### Search over pressure for a target density of NbO2 (I4_1/a)

At which pressure does the density of NbO2 (I4_1/a) come to 5.88 g/cm³? The tolerance is 0.01 g/cm³. Runs are done with r2SCAN in the unnamed plane-wave code. The choice is limited to 0, 1.5, 3 and 6 GPa. Runs at other settings are not possible.

The first run is at 3 GPa. It gives 5.95 g/cm³. Pressure raises the density. The value so far is too high. So 1.5 GPa is tried next. It gives 5.92 g/cm³. Drawing a straight line through the two latest runs points to about -0.5 GPa. So the next run is at 0 GPa, which gives 5.88 g/cm³. This lies within the tolerance. The search ends.